The question is at which strain along [11-20] under uniaxial stress the minimum direct gap of AlGaInN3 (P3m1) reaches 1.810 eV, within 0.004 eV. I answer it with HSE06@PBE calculations in GPAW 26.7.0. For the structures, I used those obtained earlier by relaxation with PBEsol. My calculations are restricted to the settings 0, +1.2, +2.4 and +3.6 %, so I cannot evaluate any value in between.

I begin with a run at 0 % and obtain 1.870 eV. +2.4 % is my second choice: the first run sat at one end of the available settings and returned a value that was too high, so the remaining options all lie on one side. The run with +2.4 % gives 1.812 eV. This meets the target of 1.810 eV: at +2.4 %, the value is 1.812 eV. The search took two runs.